**Finding a crystal with a target band gap among crystals that contain potassium**

The aim is to find, among 11 crystals that contain potassium, one with a band gap of 1.1 eV to within 0.1 eV. Each candidate is calculated in turn with PW91 in SIESTA 5.4.2. For each candidate, the formation energy is known from earlier calculations and is shown below.

```
candidate   structure  formation energy (eV/atom)
K3Sb         P6_3/mmc                       -0.52
K3P          P6_3/mmc                       -0.35
Rb2K2Se3S3         Cm                       -0.92
KScHfSnO6          Pm                       -2.70
KMgAs          P4/nmm                       -0.77
KMgBi          P4/nmm                       -0.55
KAgBr2          P-3m1                       -1.18
KTiO3            P4mm                       -2.47
KBiTe2           R-3m                       -0.68
KAgCl2          P-3m1                       -1.33
K10BrN3         P-6m2                       -0.02
```

Earlier results for crystals that contain potassium show that those with a higher formation energy mostly have a smaller band gap. This guides the choice of candidates.

1. We begin with KAgCl2, which gives 2.8 eV.
2. Too high. The next choice is K10BrN3, whose formation energy of -0.02 eV/atom is higher, and its result is 0.0 eV.
3. A linear estimate from the last two results gives a formation energy of about -0.53 eV/atom. The closest remaining candidate is K3Sb, at -0.52 eV/atom, which yields 0.5 eV.
4. The straight line through the last two results reaches the target at a formation energy of about -1.12 eV/atom. Next is KAgBr2, whose formation energy of -1.18 eV/atom is nearest, and the result is 2.4 eV.
5. From the last two results, a linear estimate points to a formation energy of roughly -0.73 eV/atom. Among those left, KMgAs is closest with -0.77 eV/atom. It returns 1.1 eV.

This is within the tolerance, so this crystal is the one sought.